Matching the density of SiO2 (Fd-3m) to a target value through the biaxial strain in the (110) plane

The biaxial strain in the (110) plane at which the density of SiO2 (Fd-3m) reaches 1.913 g/cm³, within 0.004 g/cm³, is sought by calculations with PBE in GPAW. No settings other than -2, -1, 0, +1 and +2 % were considered in the runs.

At 0 %, the first run yields 1.890 g/cm³.

The result is too low, and stretching a crystal usually lowers its density. The next setting is therefore −2 %, for which 1.933 g/cm³ is obtained.

A straight line through the last two runs reaches the target at about −1.1 %. The nearest available setting, −1 %, gives 1.911 g/cm³.

With this, the tolerance is satisfied. In total, three runs were made.